Selection by minimum direct gap from crystals that contain germanium

Candidates are taken from 13 crystals that contain germanium and calculated one by one with VASP 6.6.1 at the rSCAN level, until one has a minimum direct gap within 0.100 eV of 0.494 eV. All structures had been relaxed beforehand using PBE.

Known values of mean atomic mass for all candidates:

\begin{tabular}{lr}
\hline
candidate & mean atomic mass (u) \\
\hline
GeSn3O8 (Pmmm) & 46.4 \\
Si3Ge3N8 (R-3m) & 29.6 \\
GeSnO3 (Amm2) & 47.9 \\
HfGeSn2O8 (Cm) & 51.4 \\
Sc2Ge2Te5 (Cm) & 97.0 \\
Si5GeN8 (R-3m) & 23.2 \\
SiGe (zinc blende) & 50.4 \\
Mg2GeSnO6 (R3) & 33.6 \\
Ge2Bi2Te5 (Cm) & 133.5 \\
SiGeO4 (F-43m) & 27.5 \\
SiGe3 (P3m1) & 61.5 \\
ZrSiGe3SnN8 (Pm) & 40.6 \\
GeO2 (I-4m2) & 34.9 \\
\hline
\end{tabular}

In earlier results for crystals that contain germanium, mean atomic mass and minimum direct gap mostly move in opposite directions: a higher mean atomic mass means a smaller minimum direct gap. This informs which candidate is tried. The search starts with GeSnO3, which gives 2.745 eV. Above target. A candidate with a higher mean atomic mass is taken: Sc2Ge2Te5, mean atomic mass = 97.0 u, giving 1.293 eV. Linear estimate from the last two results: mean atomic mass ≈ 124.0 u. Nearest remaining candidate: Ge2Bi2Te5 (133.5 u), result 0.434 eV. This is the crystal being searched for, and the search ends.